Screening crystals that contain hafnium for a target formation energy

The task is to identify, among 14 crystals that contain hafnium, one with a formation energy of -2.11 eV/atom within 0.10 eV/atom. Calculations with PBEsol in GPAW are carried out for one candidate at a time. Each candidate's mean atomic mass, known beforehand, is given in the following table.

| candidate | structure | mean atomic mass (u) |
|---|---|---|
| HfTiGe2 | P4/mmm | 93 |
| KLaHfBiO6 | F-43m | 66 |
| Hf2TiSnO8 | Immm | 54 |
| LuY3Zr4Hf8 | P-6m2 | 140 |
| HfTa3Si4 | Pm | 104 |
| HfTaMoSi6 | P2 | 69 |
| HfNiSi2Ge2 | C2 | 73 |
| Hf3PbSe8 | Cmmm | 115 |
| HfW2O6 | C2 | 71 |
| Hf2SeN2 | P-3m1 | 93 |
| Hf2TiC2O | I4/mmm | 74 |
| HfNb3O8 | C222 | 49 |
| HfNb3 | P-6m2 | 114 |
| CaMgHfGe2 | Cmmm | 78 |

Earlier results for crystals that contain hafnium show that those with a higher mean atomic mass mostly have a higher formation energy, and this guides the choice of candidates.

The search started from HfTa3Si4, for which the calculated formation energy is -0.57 eV/atom.

Since the value exceeds the target, the next candidate was chosen with a lower mean atomic mass. This is KLaHfBiO6, at 66 u, and the result was -2.33 eV/atom.

A linear estimate from the last two results suggests a mean atomic mass of roughly 71 u. The closest remaining candidate is HfW2O6, with 71 u, whose calculation yielded -2.13 eV/atom.

This crystal is therefore the one sought, and the search is concluded after three runs.